This section looks for one among 11 crystals that contain gallium with a band gap of 2.40 eV, within 0.20 eV. Candidates are calculated one at a time with GLLB-SC in GPAW 26.7.0. Before these calculations, the structures were relaxed with PBE.

For each candidate, the known mean atomic mass is listed below.

\begin{tabular}{lrr}
\hline
candidate & structure & mean atomic mass (u) \\
\hline
Ga2S3 & Cc & 47.13 \\
Al2Ga2AsP3 & Amm2 & 45.16 \\
GaN & wurtzite & 41.87 \\
AlGaIn2P4 & Pc & 56.28 \\
Al2GaIn5N8 & Pm & 50.62 \\
GaIn3AsP3 & Ima2 & 72.75 \\
Ga2TeS & Ima2 & 74.78 \\
Al5GaN6 & P3m1 & 24.06 \\
ScGaO3 & Cm & 32.54 \\
GaB2P3 & Cmc2\_1 & 30.71 \\
AlGa2N3 & Cm & 34.74 \\
\hline
\end{tabular}

For crystals that contain gallium, a higher mean atomic mass mostly goes with a smaller band gap. The search uses this as a guide.

Al5GaN6 is the first candidate. Its band gap is 5.23 eV. The result is too high. The next candidate is Al2GaIn5N8, with a higher mean atomic mass of 50.62 u. It gives 1.33 eV. A straight line through the last two results puts the target at a mean atomic mass of about 43.33 u. Of the candidates left, GaN comes nearest, at 41.87 u. It gives 2.90 eV. On a straight line through the last two points, the target lies at a mean atomic mass of about 44.66 u. Al2Ga2AsP3, with 45.16 u, is nearest among those left. Its result is 2.33 eV. This crystal fits. Four runs were made in all.